**Finding a set electron affinity among films that contain rubidium**

Task: among 12 films that contain rubidium, find one with an electron affinity of 1.005 eV, within 0.100 eV. Method: HSE06@PBE. Program: GPAW. One candidate per run. These calculations start from structures relaxed with another method, r2SCAN.

The candidates and their band gap, as known from earlier calculations, are as follows.

\begin{tabular}{lrrr}
\hline
candidate & crystal structure & film & band gap (eV) \\
\hline
RbF(001) & rock salt & 8.6 Å & 6.791 \\
RbInTe2(101) & I4/mcm & 5.6 Å & 2.602 \\
Rb2TeCl6(111) & Fm-3m & 6.1 Å & 3.518 \\
CsRb2I3(001) & – & 12 Å, Rb at the surface & 4.575 \\
Rb2SiF6(110) & Fm-3m & 6.1 Å & 8.644 \\
Rb2PdC2(11-20) & P-3m1 & 8.0 Å & 1.798 \\
RbNaF2(110) & P4/mmm & 5.3 Å & 6.322 \\
Rb2PtI6(111) & Fm-3m & 19.3 Å & 1.276 \\
Rb2SnBr6(111) & Fm-3m & 12.3 Å & 2.568 \\
RbBSe3(001) & P2\_1/c & 11.9 Å & 2.545 \\
RbYS2(11-20) & R-3m & 4.1 Å & 4.021 \\
Rb2PtC2(11-20) & P-3m1 & 8.2 Å & 1.299 \\
\hline
\end{tabular}

For films that contain rubidium, earlier results link band gap and electron affinity. A larger band gap mostly comes with a smaller electron affinity. The choice below follows this. The first candidate, RbInTe2(101), gives 2.322 eV. The result is too high. Next is a crystal with a larger band gap: CsRb2I3(001), with 4.575 eV. It gives 1.677 eV. A linear estimate places the target near a band gap of 6.631 eV. The next candidate is RbF(001) (6.791 eV), the closest of those remaining, with a result of 0.692 eV. A straight line through the last two results puts the target at a band gap of about 6.087 eV. Of the candidates left, RbNaF2(110) comes nearest with 6.322 eV, and it gives 0.835 eV. Status after four runs: no crystal found. The wanted band gap lies between 4.575 eV and 6.322 eV, according to the data and the search rule. No candidate left to try has a band gap in this window. The closest result came from RbNaF2(110) (0.835 eV).